Which of these 11 iodine-doped crystals that contain sulfur reaches a substitution energy of 0.443 eV, to within 0.060 eV? Candidates were calculated one by one, PET-OMat-S in UPET. Known distances to the site's neighbours from earlier calculations, per candidate:

```
candidate,crystal structure,defect,mean distance to neighbours (Å)
ZnS,R3m,"I-doped, cell of 30 atoms",2.777
Cd4Hg2Se5S,P3m1,"I-doped, cell of 36 atoms",3.083
SiSeS,–,"I-doped, sheet, cell of 36 atoms",2.909
MgCdS2,P4/mmm,"I-doped, cell of 32 atoms",2.938
InS,–,"I-doped, sheet, cell of 36 atoms",3.004
GaCuSeS,Cc,"I-doped, +0.75% biaxial strain in the (001) plane, cell of 32 atoms",2.759
Mg2SeS,P-4m2,"I-doped, cell of 32 atoms",2.902
CdHgS2,R3m,"I-doped, cell of 28 atoms",3.055
TaS2,–,"I-doped, sheet, cell of 36 atoms",2.904
Y4Te4SeS,Imm2,"I-doped, cell of 30 atoms",3.320
Al2S3,Cc,"I-doped, cell of 30 atoms",2.625
```

The choice is guided by earlier results for iodine-doped crystals that contain sulfur, where a larger distance to the site's neighbours mostly came with a lower substitution energy.

Starting with I-doped Al2S3, the substitution energy comes out as 1.309 eV. Since the value is too high, a larger distance to the site's neighbours is needed. I-doped Mg2SeS, with 2.902 Å, gives 1.451 eV. I-doped Mg2SeS goes the wrong way relative to the trend. Distance to the site's neighbours alone does not decide the outcome. Since the value is too high, a larger distance to the site's neighbours is needed. I-doped Cd4Hg2Se5S, with 3.083 Å, gives 0.310 eV. A straight line through the last two results puts the target at a distance to the site's neighbours of about 3.062 Å. The closest remaining candidate is I-doped CdHgS2 (3.055 Å), which gives -0.031 eV. The rule of thumb fails for I-doped CdHgS2: its result is further from the target, so distance to the site's neighbours is not all that counts. Since the value is too low, a smaller distance to the site's neighbours is needed. I-doped SiSeS, with 2.909 Å, gives 0.415 eV. This crystal meets the target within the tolerance. Total: five runs.